The minimum direct gap of crystals of two elements and the search for a target value

Using B3LYP in VASP, we calculate the minimum direct gap of 8 crystals of two elements one by one until a value of 3.73 eV, within 0.10 eV, is found. These calculations start from structures relaxed with HSE06+D3, not with the method used for the properties themselves.

The known values of the mean atomic mass for all candidates are collected in the table below.

| candidate | mean atomic mass (u) |
|---|---|
| CO2 (Pnma) | 14.67 |
| InSe (P6_3/mmc) | 96.90 |
| As2Se3 (C2/m) | 77.35 |
| Se2C (Pnma) | 56.65 |
| Te2C (Pnma) | 89.07 |
| HgCl2 (CdI2 type) | 90.50 |
| CS2 (Pnma) | 25.38 |
| HgCl2 (Pnma) | 90.50 |

To guide the choice, we rely on earlier results for crystals of two elements: in these, a higher mean atomic mass is mostly found together with a smaller minimum direct gap.

The first candidate is CS2. Its minimum direct gap is 4.65 eV. Too high. Following the rule of thumb, we move to a higher mean atomic mass and calculate Se2C (56.65 u), which gives 3.75 eV. This crystal therefore meets the target of 3.73 eV within the tolerance, and the search ends after two runs.